**Biaxial strain in the (100) plane as a control on the mean nearest-neighbour distance of LiInO2 (I4_1/amd)**

We want the mean nearest-neighbour distance of LiInO2 (I4_1/amd) at 2.1344 Å, within 0.0020 Å. Calculations with PBEsol in VASP 6.6.1 tell us which biaxial strain in the (100) plane achieves this. Runs are available at 0, +1.2, +2.4 and +3.6 % and at no other setting, so the answer must be one of these.

A first calculation at +2.4 % gives 2.1446 Å.
The value lies above the target. A single run gives no direction, so we add a second run at 0 %, which gives 2.1740 Å.
The last two runs, joined by a straight line, put the target at about +3.2 %. We take +3.6 % as the nearest setting and find 2.1332 Å.
That value lies close enough to the target, 2.1344 Å, and we stop after three runs.